**Adjusting share of In replaced by Ga to reach a target mean nearest-neighbour distance for AlIn2Sb2As (F222)**

Using MACE-MPA-0 in MACE, I search for the share of In replaced by Ga that gives AlIn2Sb2As (F222) a mean nearest-neighbour distance of 2.84 Å, with a tolerance of 0.01 Å. The available settings are 0, 25, 50, 75 and 100 %. I cannot run the calculation at any other value.

Starting at 50 %, I get 2.77 Å. This is too low. To learn which way to move, I run a second point at 100 %, which gives 2.74 Å. The last change made things worse, so I switch to 25 % on the opposite side. The result is 2.78 Å. That moved toward the target without reaching it. I continue in the same direction to 0 % and get 2.84 Å. With that, the target is met and no further runs are needed.